# Adjusting the biaxial strain in its plane to reach a set electron affinity in InSe (single layer)

To establish the biaxial strain in its plane that gives InSe (single layer) an electron affinity of 4.51 eV (tolerance 0.01 eV), a series of vdW-DF-cx calculations was performed with VASP. Runs are available at -0.5, 0, +0.5 and +1 % and at no other settings.

An initial calculation at +1 % returned 4.56 eV.

An extreme setting was used for the first run, and its value exceeded the target. The remaining candidates therefore all lay to one side of it. Moving to 0 % gave 4.45 eV.

A straight line through the last two points reaches the target at about +0.55 %. The nearest available setting is +0.5 %, which gave 4.50 eV.

The target is satisfied at +0.5 %, where the value is 4.50 eV. This required three runs.